Finding the strain along [010] under uniaxial stress that gives Sr2LiGe3 (Pnnm) a set density

We calculate the density of Sr2LiGe3 (Pnnm) with PBEsol in the unnamed plane-wave code at several values of the strain along [010] under uniaxial stress until it equals 4.594 g/cm³ within 0.004 g/cm³. Runs can be made at -3, -2, -1 and 0 % only.

First, at -2 %, the result is 4.567 g/cm³. The current value is too low. As stretching a crystal usually lowers its density, -3 % is the setting to try next. It gives 4.596 g/cm³.

The result is close enough to 4.594 g/cm³, so the search is complete after two runs. Between the runs, an interpolation puts exactly 4.594 g/cm³ at about -2.93 %.